The task is to find a crystal with a minimum direct gap of 2.1 eV among 8 crystals of space group C2/m. A result within 0.1 eV counts. We run PBEsol in GPAW with local orbitals, one candidate at a time. The structures used here were not relaxed with the same method. They had been relaxed with r2SCAN first.

To guide the choice, we use the mean atomic mass. It is known for all candidates, as listed below.

```
candidate  mean atomic mass (u)
Ca2TaBiO6                    57
Si3Ge2                       46
SiGe3O8                      31
Sn2OF5                       44
HfTiGe2O8                    42
Mg5Te3Se2                    66
In2Ge2O7                     44
Pb8TeSe7                    146
```

Among crystals of space group C2/m, a higher mean atomic mass mostly goes with a smaller minimum direct gap. This guides our choice.

We start with Mg5Te3Se2. The result is 0.9 eV.

Since the value is too low, a crystal with a lower mean atomic mass is chosen next. This is SiGe3O8, with 31 u, and it gives 2.1 eV.

We have found the crystal we were looking for. The search is over.